Looking through crystals of space group P4/mmm for a suitable volume per atom

The task is to find which of 11 crystals of space group P4/mmm comes to a volume per atom of 21.61 Å³, allowing 0.50 Å³. The candidates are calculated with MACE-MPA-0 in MACE 0.3.16, one at a time. The table below lists the known mean atomic mass for each of the candidates.

| candidate | mean atomic mass (u) |
|---|---|
| MnAlInNi | 63.9 |
| ZrZn4Bi2As2 | 102.3 |
| Ti3W | 81.9 |
| CaMgV2P4 | 36.3 |
| GePbSe2 | 109.4 |
| Al4CuRu | 45.4 |
| Ba3ZnP2O | 79.3 |
| ZrZn2Ga | 72.9 |
| Cr5Mo3 | 68.5 |
| Ba3Hf2PbO9 | 74.7 |
| GaInAs2 | 83.6 |

Earlier results for crystals of space group P4/mmm show that those with a higher mean atomic mass mostly also have a larger volume per atom. This was used to guide the choice of candidates.

Starting with ZrZn2Ga, the volume per atom comes out as 16.84 Å³. This is too low, so the next candidate has a higher mean atomic mass: GaInAs2, with 83.6 u. It gives 21.43 Å³. The result is within the tolerance, which means this crystal is the answer, found after two runs.